We search 13 crystals of space group F-43m that contain tungsten for one whose maximum zone-centre phonon frequency without LO shift equals 221.72 cm⁻¹ within 8.00 cm⁻¹. Each candidate requires a calculation with PET-OMat-S, carried out in UPET 0.3.1.

Earlier calculations give the bulk modulus for each candidate, as shown below.

```
candidate  bulk modulus (GPa)
TiCu4W                    161
TaNbW2                    232
TiNi4W                    207
GaW4S8                     88
WSBr                       48
TaReW2                    283
TiIrWMo                   244
TiCo4W                    214
NbCo4W                    227
Co4WMo                    214
TaW2Mo                    260
KNbCdWO6                  171
CoW2Si                    243
```

For crystals of space group F-43m that contain tungsten, earlier results indicate that a higher bulk modulus mostly goes with a lower maximum zone-centre phonon frequency without LO shift, and the choice of candidates is guided by this. For GaW4S8, taken first, the result is 427.89 cm⁻¹. Since the value lies above the target, KNbCdWO6 follows, with its higher bulk modulus of 171 GPa. It yields 753.12 cm⁻¹. The calculation for KNbCdWO6 does not follow the rule of thumb, since it moved away from the target. The bulk modulus alone is therefore not decisive, and the search continues. Since the value lies above the target, TaReW2 follows, with its higher bulk modulus of 283 GPa. It yields 181.95 cm⁻¹. The last two results indicate, by a linear estimate, a bulk modulus of roughly 275 GPa. Among those left, TaW2Mo with 260 GPa is nearest, and its result is 221.19 cm⁻¹. This crystal is therefore the one that was sought, and the search ends here.